# Tuning the volume per atom of Sc6FeSb2 (P-62m) by share of Sc replaced by Hf

The aim is to find the share of Sc replaced by Hf at which the volume per atom of Sc6FeSb2 (P-62m) reaches 20.14 Å³, within 0.02 Å³. This is determined by calculations with PBEsol in VASP. The admissible settings for a run are limited to 0, 16.7, 66.7, 83.3 and 100 %.

A first calculation at 0 % gives a value of 21.12 Å³. At the limit of the range the value obtained was higher than required. The search therefore moves inward to 16.7 %, for which the calculation gives 20.82 Å³. A straight line through the last two runs reaches the target at about 55 %. The nearest available setting, 66.7 %, gives 20.18 Å³.

The previous step fell short of the target in the correct direction. A run further on, at 83.3 %, yields 20.13 Å³. This satisfies the tolerance. In total the search comprised four runs. An interpolation between the runs gives about 80.0 % for exactly 20.14 Å³.

The following table gives all runs in order of execution.

```
share replaced (%)  volume per atom (Å³)
0                                  21.12
16.7                               20.82
66.7                               20.18
83.3                               20.13
```